Using VASP with LDA, runs at several settings were made to find the biaxial strain in the (111) plane at which the volume per atom of W (bcc) is 15.70 Å³, within 0.03 Å³. Only the settings -2, -1, 0, +1 and +2 % were available for the runs.

Starting at -2 %, the calculation returns 15.20 Å³.

Physics gives a clear hint here: stretching a crystal usually gives it more volume. With the value too low, the next setting to try was -1 %, and it produced 15.36 Å³.

Drawing a straight line through the last two results, the target would be reached at about +1.1 %. The closest setting available is +1 %, and it gives 15.69 Å³.

Since this result lies within the tolerance, the search was complete after three runs.